### A target density among crystals that contain palladium

Target: a density of 11.4 g/cm³, within 0.2 g/cm³. Candidates: 16 crystals that contain palladium. Each is calculated in turn with PET-OMat-S, using UPET 0.3.1. Already known for every candidate is its mean atomic mass:

| candidate | mean atomic mass (u) |
|---|---|
| Ni2Pd (P6_3/mmc) | 74.6 |
| CoNi6PdSi4Ge4 (Cm) | 57.5 |
| PdRuSi2 (P2_1/m) | 65.9 |
| CoNiPd2 (P-6m2) | 82.6 |
| CaZn4Pd (Cmmm) | 68.0 |
| ZrPdSi4 (Amm2) | 51.7 |
| Cu2PdRh3 (P-62m) | 90.4 |
| Zr2Pd (I4/mmm) | 96.3 |
| SrPdPt (Imma) | 129.7 |
| TiPd6Si3Ge3 (P-6m2) | 76.0 |
| Co6Pd (C2/m) | 65.7 |
| NiPdPt2Ir4Si8 (Cm) | 96.8 |
| NiPd2PtGe2 (P-6m2) | 102.0 |
| Nb2Ni5Pd5 (Pmmm) | 84.3 |
| InPd2Sb (Pmma) | 112.4 |
| NiPdSiGe (Pmm2) | 66.5 |

Earlier results for crystals that contain palladium show that those with a higher mean atomic mass mostly have a higher density. This guides the choice.

1. The first candidate is NiPdSiGe. Its density comes out as 8.0 g/cm³.
2. The value falls short of the target, so the choice moves to a higher mean atomic mass. NiPd2PtGe2 (102.0 u) gives 11.5 g/cm³.

This crystal meets the target 11.4 g/cm³, and the search ends.